**Tuning the mean nearest-neighbour distance of Mg3CdSe2S2 (Cmm2) by biaxial strain in the (001) plane**

At what biaxial strain in the (001) plane does the mean nearest-neighbour distance of Mg3CdSe2S2 (Cmm2) equal 2.501 Å to within 0.001 Å? This is determined by PBEsol calculations in GPAW 26.7.0. Calculations are available only at the following settings: -0.75, 0, +0.75 and +1.5 %.

At 0 % the calculation yields 2.494 Å. Present result: too low. Relevant relation: stretching a crystal usually moves its atoms apart. Next setting: +0.75 %. Result at +0.75 %: 2.498 Å. Assuming a straight line through the last two results, the target lies near +1.31 %. The run is made at the closest available setting, +1.5 %, and gives 2.501 Å. This meets the target: at +1.5 % the value is 2.501 Å.